At which biaxial strain in the (10-10) plane does the volume per atom of BaSi2 (CdI2 type) reach 25.019 Å³, within 0.050 Å³? Calculations with r2SCAN in the unnamed plane-wave code answer this. The available settings are limited to -1.5, -0.75, 0, +0.75 and +1.5 %.

The search starts at 0 %. The result is 25.559 Å³. So far the value is too high. It is known that stretching a crystal usually gives it more volume. This points to -0.75 % as the next setting. The result is 25.299 Å³. By a straight line through the last two results, the target lies at about -1.56 %. The nearest setting available is -1.5 %. There the result is 25.033 Å³. This meets the target of 25.019 Å³. The search took three runs.

All runs are listed below in the order they were made.

| strain (%) | volume per atom (Å³) |
|---|---|
| 0 | 25.559 |
| -0.75 | 25.299 |
| -1.5 | 25.033 |